### Search over biaxial strain in the (0001) plane for a target strain normal to the plane of CsLuS2 (P6_3/mmc)

I wanted to know at which biaxial strain in the (0001) plane the strain normal to the plane of CsLuS2 (P6_3/mmc) reaches -1.54 %, within 0.20 %. I answered this with calculations using PBEsol in VASP 6.6.1. The answer has to come from runs at -3, -1.5, +1.5 and +3 %, as I cannot run at any other setting.

The first run, at -3 %, gives 1.61 %. The current value is too high. From physics, a crystal that is stretched in a plane usually gets thinner across it. The next setting is therefore +1.5 %, and there the value is -0.83 %. A straight line through the last two runs reaches the target at about +2.8 %. The nearest setting available is +3 %, which gives -1.67 %. I accepted this value, since it lies within the tolerance, and made no further runs.